The pressure at which the volume per atom of LaLuAl2O6 (I-42m) equals 10.422 Å³, to within 0.020 Å³, is found by calculations in SevenNet 0.13.0 with SevenNet-0. Runs can be carried out at 0, 1.5, 3 and 6 GPa and at no other setting.

Starting at 0 GPa gives 10.575 Å³.

The value so far is too high. Since pressure lowers the volume per atom, the next run uses 3 GPa. It gives 10.414 Å³.

This meets the target 10.422 Å³ within the tolerance. The search ends, having taken two runs.

Interpolation places exactly 10.422 Å³ at roughly 2.85 GPa.